**Search among films that contain gallium for a target minimum direct gap**

The aim was to find which of 11 films that contain gallium had a minimum direct gap of 1.368 eV, within 0.100 eV. The minimum direct gap was calculated for one candidate at a time with r2SCAN in the unnamed code.

For each candidate the mean nearest-neighbour distance was known from earlier calculations, as listed in the following table.

```
candidate,crystal structure,film,mean nearest-neighbour distance (Å)
Sr2TaGaO6(100),I4/m,8.3 Å,2.020
Ga3InSb2As2(11-20),P3m1,6.4 Å,2.524
AlGa4As3P2(100),I-4m2,5.9 Å,2.386
Ga2In3As3P2(11-20),R3m,4.1 Å,2.424
GaInSb2(11-20),R3m,6.8 Å,2.698
Al2Ga2InSb5(11-20),R3m,6.6 Å,2.672
Ga2InP3(10-10),P6_3mc,10.2 Å,2.369
GaInSbAs(11-20),R3m,8.6 Å,2.569
GaAlN2(11-20),P3m1,7.9 Å,1.855
Li3Al2GaO6(010),C2/m,4.3 Å,1.855
ScAlGaN3(11-20),P3m1,9.7 Å,1.905
```

For films that contain gallium, a larger mean nearest-neighbour distance had mostly gone with a smaller minimum direct gap in earlier results, and this was used to decide which candidate to try. Ga3InSb2As2(11-20) came first and gave a minimum direct gap of 0.656 eV. This was too low, so a crystal with a smaller mean nearest-neighbour distance came next: Ga2InP3(10-10), whose mean nearest-neighbour distance was 2.369 Å. It gave 1.352 eV. This was the crystal that was sought, and the search stopped after two runs.